# Selecting from crystals of space group I-42d that contain sulfur by elastic constant C13

Calculations with PBEsol in the unnamed plane-wave code, done for one candidate at a time, are used to find which of 12 crystals of space group I-42d that contain sulfur has an elastic constant C13 of 59.8 GPa, within 1.0 GPa. Earlier calculations give the following values of formation energy for the candidates.

```
candidate	formation energy (eV/atom)
LiYS2	-1.66
CuInS2	-0.52
LiGaS2	-1.05
AgGaS2	-0.53
Ga2SiS	-0.27
LiAlS2	-1.29
AgBS2	-0.30
Hg2SeS	-0.20
Ga2GeS	-0.31
LiBS2	-0.86
MgHgS2	-0.81
NaGaS2	-0.97
```

For crystals of space group I-42d that contain sulfur, earlier results point to a trend: a higher formation energy mostly comes with a higher elastic constant C13. The choice of candidates follows it. A first calculation, for LiYS2, yields an elastic constant C13 of 32.1 GPa. Too low. Moving to a higher formation energy, the next choice is LiBS2 (-0.86 eV/atom), which yields 59.8 GPa. That is close enough to 59.8 GPa, so the search stops after two runs.